One at a time, 10 phosphorus-doped crystals are calculated with PBEsol in the unnamed code until one has a change in volume per atom of -0.806 %, within 0.200 %.

The distance to the site's neighbours of every candidate is already known from earlier calculations. The values are these.

```
candidate	crystal structure	defect	mean distance to neighbours (Å)
Ge3Sn5	P-43m	P-doped, cell of 32 atoms	2.64
SiGe3	P-4m2	P-doped, cell of 32 atoms	2.42
La2CuO4	I4/mmm	P-doped, cell of 35 atoms	2.21
WMoN2	P3m1	P-doped, cell of 36 atoms	2.42
Mg6ZnCrO8	P4/mmm	P-doped, cell of 32 atoms	2.29
InAlN2	Cm	P-doped, cell of 32 atoms	2.32
SiC	P6_3mc	P-doped, cell of 32 atoms	2.17
Pb3SeS2	I4/mmm	P-doped, cell of 30 atoms	2.89
MgSc2GeO6	P2_1/c	P-doped, cell of 40 atoms	2.40
RbLaS2	R-3m	P-doped, cell of 28 atoms	2.95
```

In earlier results for phosphorus-doped crystals, the change in volume per atom was mostly smaller where the distance to the site's neighbours was larger. This rule, limited to phosphorus-doped crystals, informs the selection.

Starting with P-doped InAlN2, the result is 3.743 %. Too high. The next candidate should have a larger distance to the site's neighbours, so P-doped Pb3SeS2 (2.89 Å) is tried. It gives -0.791 %. Having found the crystal that meets the target, the search stops after two runs.